Locating a chosen ionisation energy among films that contain lithium

This search looks for an ionisation energy of 3.957 eV, within 0.200 eV, among 11 films that contain lithium. Each candidate is calculated in turn with HSE06@PBE in GPAW 26.7.0. Before computing these properties, we relaxed each structure with PBE. Known values of the band gap, from earlier calculations, are listed for each candidate in the table.

```
candidate         crystal structure                     film  band gap (eV)
LiAgF2(100)                  Pmn2_1                    9.4 Å            2.8
Li2AlGaO4(010)                 C2/m                    7.2 Å            4.2
LiHF2(11-20)                   R-3m                    4.6 Å            9.3
LiCl(10-10)                       –  14 Å, Cl at the surface            7.1
Na3Li3Sb2(11-20)               P3m1                   12.7 Å            1.4
Li4IN(11-20)                   R-3m                    7.7 Å            2.7
Na2LiF3(10-10)                P-3m1                    5.5 Å            7.8
CaLiAs(10-10)                 P-62m                    6.2 Å            1.1
Li2ZrO3(010)                   C2/c                   13.6 Å            4.8
LiO(11-20)                 P6_3/mmc                    4.7 Å            4.1
Li3As(11-20)                 P6/mmm                   11.3 Å            1.4
```

In earlier results for films that contain lithium, a larger band gap usually accompanies a higher ionisation energy. Candidates are chosen with this in mind.

The search begins with LiCl(10-10). Its ionisation energy is 8.532 eV. The value lies above the target, so we move to a smaller band gap. Na3Li3Sb2(11-20) has 1.4 eV and gives 4.001 eV. With this result inside the tolerance, the search identifies this crystal and stops.